### Picking out one of the crystals that contain potassium with a given elastic constant C13

Among 13 crystals that contain potassium, which one has an elastic constant C13 of 114.2 GPa, within 3.0 GPa? We calculate the elastic constant C13 one candidate at a time with MACE-MPA-0 in MACE 0.3.16.

The earlier calculations give us the formation energy of every candidate, as the table shows:

```
candidate  structure  formation energy (eV/atom)
KLiNb2O6         R3m                       -2.58
K2Ca2AsP        P4mm                       -0.83
KYTi2O6       P4/mmm                       -3.12
RbKSn2O3        R-3m                       -1.56
KZn4PO3        P-6m2                       -1.03
KCa4AsO3       P-6m2                       -1.98
KTlI2         P4/mmm                       -1.16
KFe2BiAs        I4mm                       -0.07
KSn2BiO6      P4/mmm                       -1.61
KLiTa2O6          R3                       -2.80
KZn4BiO3       P-6m2                       -1.00
KNbSO2          P4mm                       -2.04
KMg9Co2       P6/mmm                        0.11
```

For crystals that contain potassium, earlier results show that the formation energy and the elastic constant C13 mostly move in opposite directions, with a higher formation energy going along with a lower elastic constant C13, and that guides the search. Our first pick is KLiTa2O6. It comes out at 33.2 GPa. The value is too low. The next choice is therefore KYTi2O6, which has a lower formation energy of -3.12 eV/atom, and its result is 115.3 GPa. This is the one we wanted, and the search ends after two runs.